Finding the biaxial strain in the (0001) plane that gives TiSiC2 (P3m1) a wanted effective hole mass

Question: at what biaxial strain in the (0001) plane is the effective hole mass of TiSiC2 (P3m1) equal to 0.386 mₑ, within 0.002 mₑ? Method: PBE calculations with VASP. The choice is limited to -2.4, 0, +1.2 and +2.4 %, the only settings at which runs can be made.

The search begins at 0 %, which gives 0.402 mₑ. Too high. To learn which way to move, we run a second time at +2.4 % and get 0.382 mₑ.

Between 0 % and +2.4 % the result crosses the target. At +1.2 %, inside that range, it is 0.386 mₑ. This meets the target within the tolerance, and the search ends.